The aim is to find the thickness of a film with (111) faces at which Rb2Se (antifluorite) has an ionisation energy of 2.862 eV, to within 0.005 eV. Calculations use PBE+D3(BJ) in CP2K. Only the settings 4.6, 9.2, 13.8 and 18.4 Å can be computed, and the search is restricted to them.

The search begins at 13.8 Å, which gives 2.954 eV. Too high, but a single run does not tell us the direction. At 9.2 Å the result is 2.950 eV. The change was in the right direction but too small. The next run, at 4.6 Å, yields 2.865 eV. This is within the tolerance, so the search stops here.